### Matching a target energy above the bulk within sheets that contain zinc

The aim is to find, among 8 sheets that contain zinc, a crystal with an energy above the bulk of 0.23 J/m², to within 0.02 J/m². Each candidate is calculated in turn with LDA in CP2K 2026.2.

For each candidate, the layer spacing is already known from earlier calculations:

| candidate | form | layer spacing (Å) |
|---|---|---|
| ZnPbTe2 | 3 layers | 8.33 |
| ZnCdBr2Cl2 | 2 layers | 5.91 |
| Mg2ZnCl6 | 2 layers | 5.57 |
| ZnSnTeSe | 2 layers | 14.83 |
| ZnSiGe2Te2 | 2 layers | 10.87 |
| ZnSn3O4 | 2 layers | 4.68 |
| ZnIn2S4 | 2 layers | 12.17 |
| Zn2PBr | 4 layers | 6.66 |

Earlier results for sheets that contain zinc show that those with a larger layer spacing mostly have a higher energy above the bulk. I use this to guide the choice.

The search begins with ZnPbTe2, with an energy above the bulk of 0.20 J/m². Since the value falls short, I move to a larger layer spacing and choose ZnIn2S4 (12.17 Å). The result is 0.56 J/m². That is too high, so I turn to a crystal with a smaller layer spacing: ZnSiGe2Te2, at 10.87 Å. It gives 0.50 J/m². After three runs, I find no untried candidate with a layer spacing between 8.33 Å and 10.87 Å, which is the range where the results so far and the search rule place the wanted crystal. The closest result was that of ZnPbTe2, at 0.20 J/m².